## A search over biaxial strain in its plane for a chosen minimum direct gap of Bi5SbTe9 (single layer)

This search concerned the biaxial strain in its plane needed for Bi5SbTe9 (single layer) to reach a minimum direct gap of 1.383 eV, within 0.004 eV. The minimum direct gap was calculated with r2SCAN+rVV10, using VASP 6.6.1. The crystal structures had been relaxed with PBEsol before these calculations were made. Runs could be performed only at -1, -0.5, 0, +0.5 and +1 %.

The search began at -0.5 %, which gave 1.375 eV. The value lay below the target, but one run did not indicate the direction of change. A second run at 0 % gave 1.354 eV. Since the last step had led away from the target, the search turned to the other side, to -1 %, which gave 1.393 eV. The target of 1.383 eV lay between the results for -1 % and -0.5 %, which were neighbouring settings, but neither result was within the tolerance. The closer of the two was -0.5 %, with 1.375 eV. A straight line between the two results reached the target at about -0.72 %.